Finding the pressure that gives GeFe2O4 (spinel) a chosen density

In this search, the setting that changes is the pressure, and the goal is a density of 5.41 g/cm³ for GeFe2O4 (spinel), within 0.02 g/cm³. All runs use MACE-MPA-0 in MACE 0.3.16. It helps to keep in mind that the calculations cover just 0, 3, 6 and 12 GPa, and nothing beyond these settings.

Starting at 12 GPa, the calculation returns 5.59 g/cm³. It is known that pressure raises the density. Because the result obtained so far is too high, the next run uses 3 GPa, and it yields 5.33 g/cm³. A linear estimate from the last two runs puts the target near 5.8 GPa. The nearest setting we can use is 6 GPa, and it yields 5.42 g/cm³. The value now falls within the accepted range around the target, so the search is complete after three runs.